Finding a crystal with a set effective hole mass among crystals of two elements

This section searches 11 crystals of two elements for an effective hole mass of 1.44 mₑ, within 0.08 mₑ. Each candidate is calculated in turn with PBE in VASP. These calculations start from structures relaxed with PBEsol. Earlier calculations give the band gap for every candidate. They are listed below.

```
candidate,band gap (eV)
SiO2 (P4_32_12),5.61
HfO2 (Pca2_1),4.37
Li2S3 (Cmc2_1),1.50
Pb2O3 (P2_1/c),1.14
CeO2 (fluorite),1.95
Si3Ge7 (Imm2),0.51
GaN (wurtzite),1.94
BaF2 (Pnma),7.15
Nb2O5 (Cmmm),1.51
Si7Ge (R3m),0.52
Si7Sn3 (Imm2),0.31
```

Among crystals of two elements, a larger band gap mostly goes with a larger effective hole mass. The search uses this to pick candidates.

Si3Ge7 is calculated first. It gives 0.10 mₑ. The value is below the target. The next candidate should have a larger band gap. HfO2 has 4.37 eV, and it gives 1.92 mₑ. The value is above the target. The next candidate should have a smaller band gap. CeO2 has 1.95 eV, and it gives 1.41 mₑ. This is within the tolerance. This crystal is the one sought.